Among 8 films with (100) faces that contain oxygen, one with an electron affinity of 4.11 eV, within 0.05 eV, is sought. Calculations use PBE in GPAW, one candidate per run.

Candidate band gaps from earlier calculations are tabulated below.

```
candidate      crystal structure                     film  band gap (eV)
TiSnO4(100)                I-4m2                    7.8 Å           2.64
MgTiO3(100)                 C2/m                    6.3 Å           4.00
Hf2SeO3(100)                   –  10 Å, Se at the surface           0.33
TiSiO4(100)               Pmn2_1                    7.1 Å           1.55
ZrTiO4(100)              P-42_1m                    4.8 Å           3.55
Nb2O5(100)                  C2/m                   12.9 Å           1.60
KLaTi2O6(100)              I-42m                    5.5 Å           3.04
TiO2(100)               I4_1/amd                    7.6 Å           2.39
```

The choice of candidate follows a trend seen in earlier results for films with (100) faces that contain oxygen. There, a larger band gap mostly comes with a smaller electron affinity. First run: Nb2O5(100), giving 4.25 eV. To bring the value down, a crystal with a larger band gap is taken: TiO2(100), at 2.39 eV. Its result is 4.80 eV. The value for TiO2(100) is further from the target than before, which the rule of thumb does not predict. Other factors besides the band gap apply, and the search proceeds. To bring the value down, a crystal with a larger band gap is taken: ZrTiO4(100), at 3.55 eV. Its result is 4.14 eV. The target of 4.11 eV is met by this crystal, and the search stops here.